The aim of this numerical experiment is to find, among 9 crystals with the Heusler structure, one whose net spin moment per atom is 0.49 μB within 0.02 μB. The net spin moment per atom is calculated with PBEsol in SIESTA, one candidate at a time. Values of the density of states near the Fermi level from earlier calculations are available for all candidates and are listed below.

```
candidate,DOS within 0.2 eV of the Fermi level (states/eV per atom)
NiPt2Ru,1.294
MnAg2Sn,0.312
CrAlFe2,1.034
FeRu2Si,0.667
MnGaPd2,0.476
MnPd2Sb,0.395
CrCo2Ge,0.618
MnGaNi2,0.669
MnGaPt2,0.502
```

For crystals with the Heusler structure, earlier results indicate that a higher density of states near the Fermi level mostly comes with a smaller net spin moment per atom, so the next candidate is picked accordingly. As the first candidate we take MnPd2Sb. Its net spin moment per atom comes out at 1.08 μB. To bring the value down toward the target, a crystal with a higher density of states near the Fermi level is chosen next: CrAlFe2, at 1.034 states/eV per atom, which gives 0.23 μB. To raise the value toward the target, a crystal with a lower density of states near the Fermi level is chosen next: MnGaNi2, at 0.669 states/eV per atom, which gives 1.02 μB. In total, three runs were carried out, and the search ends without locating the wanted crystal. From the trend in the results and the guiding rule, its density of states near the Fermi level ought to lie between 0.669 states/eV per atom and 1.034 states/eV per atom, but the remaining candidates all fall outside this window. The nearest value found belongs to CrAlFe2 and amounts to 0.23 μB.